**On the strain along [11-20] under uniaxial stress required for a given uniaxial stress of La2O3 (P-3m1)**

For La2O3 (P-3m1), the strain along [11-20] under uniaxial stress is sought at which the uniaxial stress comes to 1.24 GPa, within 0.30 GPa. Each run is a calculation with optB88-vdW in SIESTA. The set of settings at which calculations were possible is limited to -3, -1.5, +1.5 and +3 %.

Calculated at −1.5 %, the value is −1.59 GPa.

The value obtained so far is too low. Since more stretching needs more tensile stress, the next run uses +3 %, which gives 2.80 GPa.

On a linear estimate from the last two points, the target should be reached at roughly +1.4 %. At +1.5 %, the nearest setting available, the calculation gives 1.40 GPa.

The result is therefore within the tolerance, and the search concludes.